The pressure that gives CuPt (R-3m) a chosen mean nearest-neighbour distance

At which pressure does the mean nearest-neighbour distance of CuPt (R-3m) reach 2.6524 Å? A deviation of 0.0040 Å is allowed. The runs use MACE-MPA-0 in MACE. The settings at which a calculation may be performed are restricted to 0, 5, 10, 15 and 20 GPa.

The first result is 2.5956 Å. It comes from the run at 20 GPa. So far the result was too low. It is known that pressure usually brings the atoms closer together. That pointed to 10 GPa as the next setting. The run gave 2.6299 Å.

The last two runs give a straight line. That line hits the target at roughly 3.4 GPa. So the next run is at 5 GPa. It yields 2.6503 Å. The target is met within the tolerance. That ends the search after three runs.